### Finding a crystal with a wanted mean nearest-neighbour distance among crystals of two elements

This search goes through 10 crystals of two elements to find one with a mean nearest-neighbour distance of 2.450 Å, within 0.030 Å. The mean nearest-neighbour distance is calculated with PBEsol in the unnamed plane-wave code, one candidate at a time. The mean atomic mass of each candidate is already known, as listed in the table below.

```
candidate	structure	mean atomic mass (u)
FeNi	Pmmn	57.27
Ag5Pt3	R-3m	140.57
Nb4Cu3	P6/mmm	80.32
GaAs	wurtzite	72.32
Co3Ru4	R-3m	83.01
NbO2	Pbca	41.63
AgAu3	Cmmm	174.69
NbMo2	P-3m1	94.94
In2O3	Pbca	55.53
ZrCu	Cm	77.39
```

What do earlier results for crystals of two elements tell us? Mostly, a higher mean atomic mass goes together with a larger mean nearest-neighbour distance, and we will let this guide the choice. Starting with NbO2, the calculation yields 2.047 Å. This is too low, so a crystal with a higher mean atomic mass is taken next: NbMo2, with 94.94 u. It gives 2.735 Å. From the last two results, a linear estimate points to a mean atomic mass of roughly 72.86 u. We try GaAs, whose mean atomic mass of 72.32 u is nearest, and obtain 2.447 Å. This crystal matches the target, which ends the search after three runs.